## Finding the pressure that gives Co11Rh (Pmm2) a chosen density of states near the Fermi level

Using PBEsol in GPAW with local orbitals, we vary the pressure for Co11Rh (Pmm2) until its density of states near the Fermi level comes to 1.136 states/eV per atom, within 0.004 states/eV per atom. The set of possible settings is limited to 0, 5, 10, 15 and 20 GPa.

The search begins with a run at 10 GPa, which gives 1.110 states/eV per atom. Too low so far, and with one point the direction is unknown. The run at 5 GPa gives 1.091 states/eV per atom. A straight line through the two latest results hits the target at about 16.8 GPa. The closest setting is 15 GPa, with a result of 1.133 states/eV per atom. That is close enough to the target of 1.136 states/eV per atom, and the search stops.

The table below lists every run described above, in the order in which it was made.

| pressure (GPa) | DOS within 0.4 eV of the Fermi level (states/eV per atom) |
|---|---|
| 10 | 1.110 |
| 5 | 1.091 |
| 15 | 1.133 |